Runs with PBEsol in VASP 6.6.1 were used to locate the biaxial strain in the (110) plane at which the volume per atom of Ba2TiTaO6 (P4/mmm) equals 12.838 Å³ to within 0.030 Å³. Calculations can only be done at -3, -2, -1 and 0 %.

The first run, at −3 %, gives 12.683 Å³. So far the value is too low. The next setting follows from the fact that stretching a crystal usually gives it more volume, which points to −1 %. Its result is 13.024 Å³. Drawing a straight line through the last two results gives roughly −2.1 %. The next run is at −2 %, the nearest available setting, and gives 12.852 Å³. With this result inside the tolerance, the search is complete after three runs.

Below is each run in turn, in the same order as in the text above.

```
strain (%)  volume per atom (Å³)
−3                        12.683
−1                        13.024
−2                        12.852
```